The band gap of SiGe (R-3m) as a function of thickness of a hydrogen-capped film with (10-10) faces, with a search for a target value

Using PBE in the unnamed code, I searched for the thickness of a hydrogen-capped film with (10-10) faces that gives SiGe (R-3m) a band gap of 2.262 eV, within 0.040 eV. The available settings are 3.4, 4.6, 5.7 and 6.9 Å, and I have no runs between them.

The first run, at 5.7 Å, gives 1.597 eV. This is below the target, and one run does not show which way to move. A second run at 6.9 Å gives 1.440 eV. That moved away from the target, so the next run is at 3.4 Å, on the other side, with 2.262 eV. That is close enough to the target of 2.262 eV, and the search ends here.